The question here is at which pressure the density of AuHg2Bi (F-43m) reaches 14.8 g/cm³, within 0.1 g/cm³. Calculations with PBE in VASP are used to answer it. Only the settings 0, 1.5, 3 and 6 GPa were available for the runs.

The first run, at 0 GPa, gives 13.6 g/cm³. It is known that pressure raises the density. With the present value too low, the next run therefore uses 3 GPa, which yields 14.2 g/cm³.

From a straight line through the last two points, about 6.0 GPa should reach the target. Running at the nearest setting, 6 GPa, gives 14.8 g/cm³. This is within the tolerance, so the search ends here.